This section describes a search among 13 crystals of four elements for a formation energy of -1.745 eV/atom, allowing 0.100 eV/atom. Candidates are calculated one at a time with PBE in VASP 6.6.1. As a guide, the following table lists the known mean atomic mass of each candidate.

| candidate | structure | mean atomic mass (u) |
|---|---|---|
| Ni3PdSiGe | Pmma | 63.87 |
| HfCo2WO8 | Amm2 | 50.68 |
| Sc2Co2Os3C4 | Pbam | 75.14 |
| YNbMn2O6 | Cc | 38.77 |
| KZr2BiO6 | C2/m | 52.65 |
| AlGaFe4Co6 | I4/mmm | 56.14 |
| KTiTeO | Pmm2 | 57.64 |
| Ca3As4P2I4 | P3m1 | 76.11 |
| HfCdSbN | P3m1 | 106.67 |
| Si4Ge3Sn2Pb | Pm | 77.48 |
| Al4Ga3InN8 | P-4 | 34.00 |
| ZnCrSeS | Cm | 57.10 |
| Tl2NiAuBi2 | Pna2_1 | 180.40 |

For crystals of four elements, earlier results indicate that the formation energy is mostly higher where the mean atomic mass is higher. The choice of candidates follows this trend.

For KTiTeO, the first candidate, the calculation yields -1.383 eV/atom. This is too high, so the next candidate should have a lower mean atomic mass. We take YNbMn2O6, with a mean atomic mass of 38.77 u, and obtain -2.353 eV/atom. A linear estimate based on the last two points places the target at a mean atomic mass of roughly 50.60 u. We therefore calculate HfCo2WO8, whose mean atomic mass of 50.68 u is closest, and obtain -1.720 eV/atom. HfCo2WO8 meets the target with -1.720 eV/atom, after three runs.